### Pressure required for a target density in ZrTi3Si4 (Pm)

The aim is the pressure at which ZrTi3Si4 (Pm) has a density of 4.710 g/cm³, within 0.010 g/cm³. Runs with PET-OMat-S in UPET are used to find it. The available settings are limited to 0, 2, 4 and 8 GPa.

The search starts at 0 GPa, which gives 4.588 g/cm³. So far the value was too low. The next setting, 4 GPa, lies on the side indicated by the fact that pressure raises the density. Its result was 4.714 g/cm³. This is within the tolerance. The search ends after two runs. By interpolation, the value of exactly 4.710 g/cm³ corresponds to about 3.87 GPa.